### Screening crystals that contain gallium by minimum direct gap

We look for a minimum direct gap of 2.816 eV, within 0.080 eV, among 13 crystals that contain gallium. One crystal is calculated at a time. The method is LAK, and the program is VASP.

The following values of the mean nearest-neighbour distance were calculated earlier. There is one per candidate.

| candidate | mean nearest-neighbour distance (Å) |
|---|---|
| Ga5As4P (I-4m2) | 2.4679 |
| Cs2Ga2SO3 (R-3m) | 2.3159 |
| GaN (zinc blende) | 1.9748 |
| GaP (R-3m) | 2.3056 |
| GaAlP2 (R3m) | 2.3091 |
| Ga4InN5 (I-4m2) | 1.9980 |
| Al2GaSb3 (P3m1) | 2.7101 |
| AlGaIn2As4 (P3m1) | 2.5565 |
| GaN (R-3m) | 1.7738 |
| Al3Ga2InP6 (P31m) | 2.3987 |
| ScGa2BN4 (Pm) | 1.7796 |
| GaN (NiAs type) | 2.1403 |
| AlGa2BN4 (Pm) | 1.7572 |

For crystals that contain gallium, earlier data link mean nearest-neighbour distance and minimum direct gap in opposite directions. A larger mean nearest-neighbour distance mostly comes with a smaller minimum direct gap. The search follows this link.

The first crystal tried is GaAlP2, with a minimum direct gap of 1.675 eV. The value falls short of the target. The search moves to a smaller mean nearest-neighbour distance. GaN (zinc blende) has 1.9748 Å and gives 2.327 eV. This lies below the target. Next is ScGa2BN4, whose mean nearest-neighbour distance is smaller, at 1.7796 Å. Its result is 2.812 eV. The result is within the tolerance of the target. This crystal is the answer, found after three runs.